At which pressure does the band gap of GeTe (R3m) reach 0.34 eV, within 0.02 eV? I answer this with PBEsol calculations in VASP 6.6.1. Available settings: 0, 1.5, 3 and 6 GPa. Calculations at other settings are not possible.

The first run, at 0 GPa, gives 0.40 eV. My first run used the setting at one end of the range, and its result came out too high. That leaves only settings on one side, so I ran 3 GPa next, which gives 0.20 eV.

From a straight line through the last two points, the target lies at roughly 0.9 GPa. I use 1.5 GPa and get 0.30 eV. The search ends without a match. Results for 0 GPa and 1.5 GPa, adjacent settings, fall on either side of 0.34 eV, and both are outside the tolerance. 1.5 GPa comes closest at 0.30 eV. Interpolating linearly between them, I estimate the target setting at about 0.9 GPa.

I summarise all of these runs in the following table, in the order made.

```
pressure (GPa)  band gap (eV)
0                        0.40
3                        0.20
1.5                      0.30
```